The search covers 12 crystals of space group R3m that contain nitrogen, of which one with a minimum direct gap of 2.273 eV, to within 0.100 eV, is required. Each candidate is calculated individually with HSE06 in the unnamed code. The crystal structures had been relaxed beforehand with PBEsol.

The following table lists the candidates together with their known mean atomic mass.

```
candidate  mean atomic mass (u)
InBPN                     42.65
AlIn3N4                   53.43
Al4GaN5                   24.77
HfGeN2                    69.78
AlBN2                     16.45
ZnSiN2                    30.37
ScIn3N4                   55.68
InBN2                     38.41
Y2AlGaN4                  41.32
Y2ScGaN4                  43.56
Y2GaInN4                  52.30
ScBN2                     20.95
```

Among crystals of space group R3m that contain nitrogen, a higher mean atomic mass has in earlier results mostly gone together with a smaller minimum direct gap. The search draws on this tendency.

AlBN2 is calculated first and gives 5.296 eV. To lower the result, the search moves to a higher mean atomic mass, selecting Y2GaInN4 (52.30 u). The value obtained is 2.269 eV. This crystal is therefore the one sought, and the search ends.